The question is which strain along [1-100] under uniaxial stress brings the minimum direct gap of GaSe (P6_3/mmc) to 1.70 eV, within 0.02 eV. Calculations with GLLB-SC in GPAW 26.7.0 answer it. The geometries are r2SCAN+D3(BJ)-relaxed. The available settings are -1.5, -0.75, 0, +0.75 and +1.5 %. No others can be run.

At 0 %, the first result is 1.79 eV. The result lies above the target. With one point, the trend is unknown. The next run, at −1.5 %, gives 1.98 eV. The linear estimate from the last two runs is about +0.71 %. The closest setting on offer is +0.75 %. The result is 1.70 eV. The result lies within the tolerance. No further runs are needed.

Run log, in order of execution:

```
strain (%)	minimum direct gap (eV)
0	1.79
-1.5	1.98
0.75	1.70
```